For Pt2Ge (P6_3/mmc), runs with PBE in CP2K 2026.2 search for the pressure that brings the lattice parameter c to 5.9314 Å, within 0.0300 Å. Runs are possible only at 0, 5, 10 and 15 GPa.

Starting at 0 GPa yields 6.1201 Å. So far the result is too high. Because pressure usually shortens the lattice parameters, the search turns to 5 GPa. The run there gives 5.9191 Å. The target of 5.9314 Å is met within the tolerance, and the search is complete after two runs. Exactly 5.9314 Å would correspond, by interpolation, to about 4.69 GPa.